Find which of 11 crystals of space group Amm2 has a Debye temperature within 20 K of 488 K. Each candidate is calculated in turn, using PET-MAD-S 1.6 in UPET. For reference, earlier calculations provide the volume per atom of every candidate:

\begin{tabular}{lr}
\hline
candidate & volume per atom (Å³) \\
\hline
Mg3CdSeS3 & 24.182 \\
Al4SbAs3 & 24.520 \\
Al2GaInSb4 & 30.703 \\
TaAlRu & 15.287 \\
TiVSi4 & 13.353 \\
InAg9AuBi & 18.794 \\
SrCa3Zn2P4 & 26.792 \\
Ga4As3P & 22.157 \\
Ta2Si3Ge & 14.703 \\
LiBC5 & 8.812 \\
TaWMoN3 & 10.330 \\
\hline
\end{tabular}

In earlier results for crystals of space group Amm2, the volume per atom and Debye temperature mostly move in opposite directions, a larger volume per atom going with a lower Debye temperature. This shapes the choice.

1. The calculation for Mg3CdSeS3, taken first, gives 286 K.
2. Too low. We therefore take TaAlRu, whose volume per atom is smaller (15.287 Å³), and obtain 367 K.
3. Since the value falls short of the target, we choose a smaller volume per atom: TiVSi4 (13.353 Å³), which gives 659 K.
4. A linear estimate from the last two results gives a volume per atom of roughly 14.486 Å³. The closest remaining candidate is Ta2Si3Ge, at 14.703 Å³, which gives 491 K.

This crystal therefore meets the requirement, which ends the search.